The aim is to find, among 13 crystals that contain caesium, one whose band gap is 1.652 eV within 0.100 eV. Candidates are done one at a time, with PBEsol in the unnamed code. For each candidate, the formation energy is already known from earlier calculations. The values follow.

| candidate | structure | formation energy (eV/atom) |
|---|---|---|
| Cs3RbH4 | Pm-3m | -0.19 |
| Cs2PdI6 | Fm-3m | -1.03 |
| CsTe2Se6 | R-3m | -0.07 |
| Cs2SnCl6 | Fm-3m | -1.61 |
| Cs4Ca4SbAs2P | I4mm | -0.85 |
| Cs6Br3ClO | R-3c | -1.73 |
| Cs2SnI6 | Fm-3m | -1.14 |
| CsK3F4 | Pm-3m | -2.66 |
| Cs6BrCl3O | R-3c | -1.76 |
| CsPbBr3 | Pnma | -1.43 |
| CsNbWO6 | Imma | -2.49 |
| CsRbPb2Cl6 | Pmn2_1 | -1.55 |
| CsSeO4 | I4_1/amd | -0.88 |

Earlier results for crystals that contain caesium show that a higher formation energy mostly goes with a smaller band gap. This guides the choice among the candidates.

First comes CsPbBr3, with a band gap of 2.753 eV. The result is above the target, so a crystal with a higher formation energy comes next. This is Cs4Ca4SbAs2P, with -0.85 eV/atom. Its result is 1.622 eV. This crystal is the one sought. No further candidates need checking.